Pressure required for a target Fermi velocity in In (I4/mmm)

The pressure at which In (I4/mmm) has a Fermi velocity of 15.31 ×10⁵ m/s (tolerance 0.02 ×10⁵ m/s) is determined from a series of WC calculations with SIESTA. Calculations are available only at 0, 0.5, 1 and 2 GPa.

At 0 GPa, the calculation yields 15.07 ×10⁵ m/s. The value from the first run, taken at the outermost setting, was too low. This left one side of the range open, and 0.5 GPa was tried next, with the result 15.20 ×10⁵ m/s. The straight line through the previous two results meets the target at roughly 0.92 GPa, so the next run is at 1 GPa, the closest setting available. It gives 15.31 ×10⁵ m/s. The target is reached at 1 GPa (15.31 ×10⁵ m/s) in three runs.